Using SIESTA with LDA, we calculate the band gap of one candidate at a time until one of the 11 crystals that contain aluminium comes within 0.10 eV of 0.59 eV. The structures used here had already been relaxed with another method, rev-vdW-DF2.

The mean atomic mass of all candidates is known beforehand and is given in the table.

```
candidate          mean atomic mass (u)
AlB5N6 (Cm)                       13.76
Al3Sb2N (Immm)                    56.41
Al2B4Sb3N3 (P3m1)                 42.04
AlB3AsN3 (Imm2)                   22.04
AlSb2PTe5 (P-3m1)                104.39
AlB5P3N3 (P-6m2)                  18.00
Al3B5N8 (Pmm2)                    15.44
AlGaB2Sb4 (Pmm2)                  75.67
AlB2N3 (C2/m)                     15.10
AlB5P2N4 (P3m1)                   16.58
AlB3N4 (Pmm2)                     14.43
```

The search is guided by a trend seen in earlier results for crystals that contain aluminium, where a higher mean atomic mass mostly goes with a smaller band gap.

We start with AlB2N3. Its band gap is 2.78 eV. The result is above the target, so the next candidate should have a higher mean atomic mass. We take AlGaB2Sb4, whose mean atomic mass is 75.67 u, and get 0.00 eV. Fitting a straight line through the last two points, we aim for a mean atomic mass of about 62.82 u. That leads us to Al3Sb2N (56.41 u), which gives 0.00 eV. Since we are below the target, we move to a lower mean atomic mass. The candidate is Al2B4Sb3N3 (42.04 u), and it gives 0.00 eV. To bring the result up, we pick a crystal with a lower mean atomic mass, namely AlB5P3N3 at 18.00 u. The calculation gives 0.55 eV. This result agrees with 0.59 eV within the tolerance, and the search ends with this crystal after five runs.